### Finding a crystal with a wanted maximum gap near the Fermi level among rhenium-doped crystals

Which of 15 rhenium-doped crystals has a maximum gap near the Fermi level of 1.277 eV, within 0.080 eV? To find out, I calculated the maximum gap near the Fermi level of the candidates one at a time with PBEsol in the unnamed plane-wave code. The following table gives the distance to the site's neighbours of the candidates, taken from earlier calculations.

| candidate | crystal structure | defect | mean distance to neighbours (Å) |
|---|---|---|---|
| ZnS | wurtzite | Re-doped, cell of 48 atoms | 2.2883 |
| MgO | rock salt | Re-doped, cell of 54 atoms | 2.1786 |
| ScTaO4 | P2/c | Re-doped, cell of 24 atoms | 1.9683 |
| NiO | R-3m | Re-doped, cell of 28 atoms | 2.0414 |
| TaInO4 | P2/c | Re-doped, cell of 24 atoms | 1.9659 |
| PbTiO3 | P4mm | Re-doped, cell of 40 atoms | 2.4350 |
| ZnTe | zinc blende | Re-doped, cell of 32 atoms | 2.5677 |
| MgMn2O8 | – | Re-doped, sheet, cell of 33 atoms | 1.7288 |
| AlAs | zinc blende | Re-doped, cell of 54 atoms | 2.3956 |
| CdS | zinc blende | Re-doped, cell of 32 atoms | 2.2616 |
| ZrO2 | P4_2/nmc | Re-doped, cell of 48 atoms | 1.9927 |
| LaNbO4 | I4_1/a | Re-doped, cell of 48 atoms | 1.8509 |
| LiNbO3 | R3c | Re-doped, cell of 70 atoms | 2.0749 |
| GaN | wurtzite | Re-doped, cell of 36 atoms | 2.0061 |
| GaP | zinc blende | Re-doped, cell of 32 atoms | 2.2763 |

The search was guided by a trend seen in earlier results for rhenium-doped crystals, namely that a larger distance to the site's neighbours mostly comes with a smaller maximum gap near the Fermi level. I began with Re-doped MgO, whose maximum gap near the Fermi level came out as 3.325 eV. That is too high, so I took a crystal with a larger distance to the site's neighbours next: Re-doped ZnTe, with a distance to the site's neighbours of 2.5677 Å. It gave 0.610 eV. A straight line through the last two results puts the target at a distance to the site's neighbours of about 2.4721 Å. Of the candidates left, Re-doped PbTiO3 comes nearest, at 2.4350 Å, and it gave 0.664 eV. That is too low, so I took a crystal with a smaller distance to the site's neighbours next: Re-doped GaP, with a distance to the site's neighbours of 2.2763 Å. It gave 0.635 eV. The result for Re-doped GaP moved away from the target, against the rule of thumb, so the distance to the site's neighbours is evidently not all that counts. I continued the search nonetheless. To bring the value up, the next crystal needed a smaller distance to the site's neighbours. I took Re-doped CdS, with 2.2616 Å, and the result was 1.261 eV. That result identifies the crystal I was looking for, and no further candidates were examined.